Sought: the biaxial strain in the (001) plane that brings the maximum zone-centre phonon frequency without LO shift of CsRbICl (P4mm) to 101.5 cm⁻¹, within 1.0 cm⁻¹. Each run uses PBEsol in VASP. The choice is limited to -3.6, -2.4, -1.2 and 0 %, since calculations are possible at these settings and at no others.

First, -2.4 %: the run gives 104.7 cm⁻¹.

That is too high, and one run does not show which way to go, so a second run follows at -3.6 %. It gives 112.0 cm⁻¹.

Since the last step went the wrong way, the next run is at 0 %, on the opposite side. It gives 92.6 cm⁻¹.

A linear estimate puts the target at roughly -1.7 %, so the next run is at -1.2 %, the closest setting. It gives 99.0 cm⁻¹.

Between the adjacent settings -2.4 % and -1.2 % the result crosses 101.5 cm⁻¹, but neither lands within the tolerance, so no available setting fits. The nearest result is 99.0 cm⁻¹, from -1.2 %. A straight line through both results meets the target at roughly -1.7 %.